Among 9 crystals of space group P-62m, which one has a minimum direct gap close to 1.6 eV? We accept anything within 0.2 eV. Each run is an r2SCAN calculation in the unnamed plane-wave code.

The table below lists the volume per atom for each candidate. These values come from earlier calculations.

| candidate | volume per atom (Å³) |
|---|---|
| BaNaP | 28.48 |
| SrF2 | 14.54 |
| Rb5CuSe3 | 39.99 |
| Na5AgTe3 | 32.95 |
| Ba2H3NO6 | 13.24 |
| ThRb2F6 | 17.34 |
| ThK2F6 | 15.82 |
| Sr2H3NO6 | 11.17 |
| Ca2H3NO6 | 9.64 |

Earlier results for crystals of space group P-62m show a trend. Those with a larger volume per atom mostly have a smaller minimum direct gap. We use this to guide the choice.

1. The search begins with Na5AgTe3. Its minimum direct gap is 1.2 eV.
2. We fell short. So we pick BaNaP, which has a smaller volume per atom of 28.48 Å³. The result is 1.3 eV.
3. Use the last two results for a linear estimate. It gives a volume per atom near 15.07 Å³. The best match left is SrF2, at 14.54 Å³, which gives 7.7 eV.
4. The result is too high, so the next volume per atom should be larger. ThRb2F6 has 17.34 Å³. It gives 7.2 eV.

Start with the rule that guided the search. Combined with our results, it says the volume per atom should lie between 17.34 Å³ and 28.48 Å³. Then compare that with the candidates still untried. There is no overlap. The nearest we came was 1.3 eV, for BaNaP. So we stop here without finding the crystal we wanted.